At what pressure does the volume per atom of Cd6TeSe2S3 (P4/mmm) come to 21.4 Å³, within 0.1 Å³? Calculations with PBE in VASP answer this. Values exist only at 0, 2, 4, 6 and 8 GPa, with no intermediate settings.

A first calculation at 0 GPa yields 23.2 Å³. The result is too high, and because pressure lowers the volume per atom, the correction points toward 4 GPa. The run there gives 21.9 Å³.

By a straight line through the two latest runs, the target lies at about 5.5 GPa, so 6 GPa is next, giving 21.4 Å³. The target of 21.4 Å³ is thus met within the tolerance.